This section follows a search through 10 crystals of four elements for an effective hole mass of 3.841 mₑ, with a tolerance of 0.100 mₑ, where each candidate was calculated in turn with LDA in GPAW 26.7.0. The geometries were taken from an earlier relaxation with r2SCAN. Known from earlier work, the band gap of each candidate appears in the table below.

| candidate | band gap (eV) |
|---|---|
| Al3In2As4P (Cm) | 0.8 |
| Li2SnTeO6 (R3) | 2.0 |
| AlGaCdTe4 (I-4) | 1.4 |
| ZnPbSeS (P3m1) | 0.5 |
| BaHfAs2O8 (P-3m1) | 3.8 |
| HfBeAg2S4 (I-42m) | 1.7 |
| Ge3Sb2Te3Se3 (Cm) | 0.4 |
| Na6SbAsO8 (P23) | 2.6 |
| Al5GaAs5P (Cm) | 1.3 |
| Ge2Bi2Te3S2 (Cm) | 0.6 |

The choice of candidates was guided by a trend seen earlier for crystals of four elements: where the band gap is larger, the effective hole mass is mostly larger as well.

1. Ge2Bi2Te3S2 is taken first, and its effective hole mass comes to 0.528 mₑ.
2. To raise the value, the search moves to a larger band gap and takes Na6SbAsO8 (2.6 eV), which gives 3.957 mₑ.
3. To bring the value down, the search moves to a smaller band gap and takes HfBeAg2S4 (1.7 eV), which gives 3.870 mₑ.

This crystal meets the target within the tolerance and ends the search.